The aim is a crystal among 11 films that contain gallium whose ionisation energy is 5.34 eV, within 0.03 eV. The ionisation energy is obtained with PBE in VASP for one candidate after another. Earlier calculations provide the mean nearest-neighbour distance of all candidates. They are listed here.

| candidate | crystal structure | film | mean nearest-neighbour distance (Å) |
|---|---|---|---|
| AlGaInN3(11-20) | P3m1 | 4.9 Å | 1.9022 |
| Al4GaAs5(100) | Imm2 | 4.1 Å | 2.4159 |
| Al2Ga4Sb4AsP(010) | – | 9 Å, P at the surface | 2.5540 |
| Al2Ga2InSb5(11-20) | R3m | 8.9 Å | 2.7016 |
| Al4GaSbAs4(11-20) | R3m | 8.3 Å | 2.4862 |
| Al4GaSb2As3(11-20) | R3m | 4.2 Å | 2.4718 |
| Al2Ga3As4P(11-20) | R3m | 4.0 Å | 2.3914 |
| GaAlN2(010) | Cm | 4.8 Å | 1.8531 |
| Al2Ga3As3P2(11-20) | R3m | 4.0 Å | 2.3691 |
| Al3Ga2Sb2As3(010) | Cm | 8.4 Å | 2.5130 |
| Al4GaSb5(11-20) | R3m | 4.4 Å | 2.6438 |

The choice among films that contain gallium is guided by earlier results. Within films that contain gallium, a larger mean nearest-neighbour distance mostly comes with a lower ionisation energy.

Al2Ga3As4P(11-20) comes first and gives an ionisation energy of 5.45 eV. With the value too high, the next candidate is Al4GaSbAs4(11-20), with a larger mean nearest-neighbour distance (2.4862 Å). It yields 5.11 eV. A straight line through the last two results puts the target at a mean nearest-neighbour distance of about 2.4221 Å. Al4GaAs5(100) comes nearest among those left, at 2.4159 Å, and gives 5.55 eV. By a straight line through the two latest results, the target lies near a mean nearest-neighbour distance of 2.4495 Å. The nearest remaining candidate is Al4GaSb2As3(11-20), with 2.4718 Å, which gives 5.33 eV. This crystal meets the target of 5.34 eV, so the search stops here.